### Control of the volume per atom of RbLiTa2O6 (R32) by the pressure

At which pressure does the volume per atom of RbLiTa2O6 (R32) reach 11.87 Å³, within 0.08 Å³? PET-MAD-S 1.6 calculations in UPET answer this. Calculations are available only at the following settings: 0, 5, 10 and 20 GPa.

At 0 GPa, the first run yields 12.49 Å³. The value so far is too high. Since pressure lowers the volume per atom, the next run uses 5 GPa, which gives 12.01 Å³. The change was in the right direction but too small. Going on to 10 GPa gives 11.63 Å³. No available setting meets the target of 11.87 Å³. The results for the neighbouring settings 5 GPa and 10 GPa bracket it, but neither lies within the tolerance. The closest is 5 GPa, with 12.01 Å³. A straight line between the two results reaches the target at about 6.8 GPa.